Goal: a Debye temperature of 333.5 K, within 10.0 K. Candidates: 9 crystals that contain phosphorus. Method: PET-MAD-S 1.6 in UPET 0.3.1, one candidate per run.

Known values of the mean atomic mass for all candidates:

```
candidate      structure  mean atomic mass (u)
HgPdP4                Pc                  71.8
AlGa2In3Sb4P2         C2                  88.3
K2Ge2SbP            P3m1                  62.7
Al2GaP3             Imm2                  36.1
In2SbP             P-4m2                  95.6
Ga7AsP6              R3m                  53.5
InBAsP               R3m                  57.9
ScBP2               C2/m                  29.4
Ga3P2N              P3m1                  47.5
```

Among crystals that contain phosphorus, earlier results link mean atomic mass and Debye temperature. A higher mean atomic mass mostly means a lower Debye temperature. We pick candidates on that basis. K2Ge2SbP is calculated first. Its Debye temperature is 245.4 K. The result is below the target. We pick a crystal with a lower mean atomic mass. This is Ga3P2N, at 47.5 u. It gives 456.1 K. Linear estimate for the mean atomic mass: about 56.3 u. Nearest remaining candidate: InBAsP, with 57.9 u. Result: 339.8 K. This crystal matches the target. The search ends.